### The minimum direct gap of CdSe (zinc blende) as a function of pressure

We ask at which pressure the minimum direct gap of CdSe (zinc blende) reaches 0.616 eV, within 0.008 eV, and answer with PBE+D3 calculations in CP2K 2026.2. Runs are available at 0, 1.5, 3 and 4.5 GPa and at no other setting.

The first run, at 0 GPa, gives 0.559 eV. The opening run at the edge of the range returns a value below the target. That leaves settings on one side only, and 3 GPa comes next, with a result of 0.667 eV. The last two runs define a straight line that hits the target at about 1.6 GPa. We calculate at the nearest available setting, 1.5 GPa, which gives 0.616 eV. The result lies within the tolerance, which ends the search after three runs.